The question here is at which biaxial strain in the (100) plane the mean nearest-neighbour distance of Ba2HfTiO6 (P4/mmm) reaches 2.1927 Å, within 0.0008 Å, and calculations with r2SCAN in the unnamed code are used to answer it. Only the settings 0, +0.75, +1.5 and +2.25 % are open to calculation, which means that the value in question has to be located within this fixed set.

The first run, at 0 %, gives 2.1769 Å. It is known that stretching a crystal usually moves its atoms apart. With the current value too low, this fixes the side on which the search must continue, and the run with +1.5 % returned 2.1871 Å. Drawing a straight line through the last two points, one expects the target near +2.32 %. The run at +2.25 %, the nearest setting to this, yields 2.1925 Å. The value is within the tolerance, so the search stops at this point.